To establish the strain along the line at right angles to a shortest lattice vector under uniaxial stress that gives W2MoSe3S3 (single layer) a band gap of 1.752 eV, within 0.005 eV, a series of PBE calculations is run in GPAW. All calculations used structures that had previously been relaxed with PBEsol. Calculations are available only at -1.2, 0, +1.2 and +2.4 %.

The search begins at 0 %, where the result is 1.742 eV. The value lies below the target, but with only one point the direction in which to proceed is undetermined. A run at -1.2 % gives 1.755 eV. This lies within the tolerance, and no further runs are required. Interpolated between the calculated points, exactly 1.752 eV would be attained at about -0.92 %.